At which pressure does the volume per atom of RuMoN2 (P3m1) reach 9.622 Å³, within 0.030 Å³? We answer this with calculations using PBEsol in the unnamed code. Runs can be done at 0, 5, 10, 15 and 20 GPa, and at no other setting.

We start at 0 GPa. The result is 9.918 Å³. At this point the result is too high. It is known that pressure lowers the volume per atom. Applying this, the next setting is 10 GPa, and the run gives 9.607 Å³. The run at 10 GPa gives 9.607 Å³ and meets the target. In total, two runs were made.